The task is to find the pressure that brings the lattice parameter c of LaScO3 (P-6m2) to 2.9854 Å within 0.0010 Å. To this end, calculations were performed with PBEsol in Quantum ESPRESSO. It should be noted that results can be obtained only at 0, 1.5, 3 and 6 GPa.

The initial run was made at 0 GPa and produced 2.9930 Å. The value obtained so far is too high. Since pressure usually shortens the lattice parameters, the next run was made at 3 GPa, which gives 2.9775 Å. A linear estimate from the last two results places the target at about 1.5 GPa. The run was made at 1.5 GPa, the closest setting available, and yielded 2.9850 Å. This value agrees with the target of 2.9854 Å within the tolerance, and the search ends here.